The mean nearest-neighbour distance of HfTeS (single layer) as a function of the share of Te replaced by Se

We determine, through calculations with r2SCAN in VASP, the share of Te replaced by Se at which the mean nearest-neighbour distance of HfTeS (single layer) equals 2.594 Å within 0.004 Å. Because the runs could be performed only at 0, 25, 50, 75 and 100 %, the search for the wanted value is restricted to these settings.

The first run, at 0 %, gives 2.650 Å. With the first run at a limit of the range and its value too high, the search could move in one direction only. It turned next to 50 %, and the result was 2.611 Å. The straight line through the two latest points crosses the target at about 72 %, and the nearest available setting, 75 %, yields 2.593 Å. The result falls within the tolerance, which ends the search after three runs.